Locating the strain along [010] under uniaxial stress at which Ti3MoCN (Imm2) reached the desired uniaxial stress

Calculations with CHGNet 0.3.0 in the chgnet package were made to find at which strain along [010] under uniaxial stress the uniaxial stress of Ti3MoCN (Imm2) would come to 4.399 GPa, with a tolerance of 0.700 GPa. Calculations could be performed at -3, -1.5, +1.5 and +3 %, and at these settings alone.

The value obtained in the first run, at -3 %, was -7.827 GPa. The current result was too low. As more stretching needs more tensile stress, the setting was moved to -1.5 %, where the value came out at -3.680 GPa.

By a linear estimate through the last two points, the target lay at about +1.4 %. At +1.5 %, the nearest setting that could be used, the result was 3.219 GPa. The value had moved the right way but not far enough. The next run was made further along, at +3 %, and gave 6.508 GPa. No setting met the tolerance. The target of 4.399 GPa fell between the results for the adjacent settings +1.5 % and +3 %, of which +1.5 % came closer with 3.219 GPa. Linear interpolation placed the target at about +2.0 %.